Search among films that contain lithium for a wanted ionisation energy

The task was to find which of 10 films that contain lithium had an ionisation energy of 4.122 eV, within 0.080 eV. The ionisation energy was calculated with PBE in VASP for one candidate at a time. Before the search began, we collected the band gap of each candidate from earlier calculations, as shown in the table.

```
candidate       crystal structure                     film  band gap (eV)
LiBeAs(100)                     –   9 Å, Li at the surface           1.08
LiPbIO(010)                  C2/m                   10.1 Å           2.65
NaLiSe(110)                     –  10 Å, Li at the surface           2.27
Li2AlGaO4(010)               C2/m                    4.3 Å           1.92
Li3Sb(110)                  Fm-3m                   13.9 Å           1.04
BaLi2Si(100)                 Pmmn                    4.7 Å           0.15
Li2BrCl(110)               P4/mmm                   16.0 Å           5.36
LiGaTe2(110)                I-42d                    9.1 Å           1.81
LiI(110)                rock salt                    8.5 Å           3.80
Li2O(311)            antifluorite                   12.6 Å           2.69
```

We used a trend seen in earlier results for films that contain lithium: a larger band gap mostly went with a higher ionisation energy.

LiPbIO(010) was taken first, and its ionisation energy came out at 5.706 eV.

The result was above the target, and we moved to a smaller band gap with Li3Sb(110) (1.04 eV), which gave 3.876 eV.

Drawing a straight line through the last two results gave a band gap of about 1.26 eV for the target. We chose LiBeAs(100), whose band gap of 1.08 eV was nearest among those left, and obtained 4.226 eV.

After three runs, the search was stopped. The results and the search rule placed the band gap of the wanted crystal between 1.04 eV and 1.08 eV, and no remaining candidate had a value there. Of the crystals computed, LiBeAs(100) came closest, with 4.226 eV against the target of 4.122 eV.